**Finding the biaxial strain in the (100) plane that gives CsNbWO6 (Imma) a chosen minimum direct gap**

The question is which biaxial strain in the (100) plane brings the minimum direct gap of CsNbWO6 (Imma) to 2.863 eV, within 0.009 eV. Calculations with PBEsol in the unnamed plane-wave code answer it. The set of possible settings is limited to 0, +1.5, +3 and +4.5 %.

At 0 %, the first result is 3.039 eV. The first setting lay at the edge of the range. The resulting value was too high. The search could only continue in one direction. It continued with +1.5 %. The value there is 2.986 eV. A straight line through the last two results points to roughly +5.0 %. The next run uses +4.5 %, the nearest setting. It yields 2.858 eV. The value falls inside the tolerance. The search took three runs in all.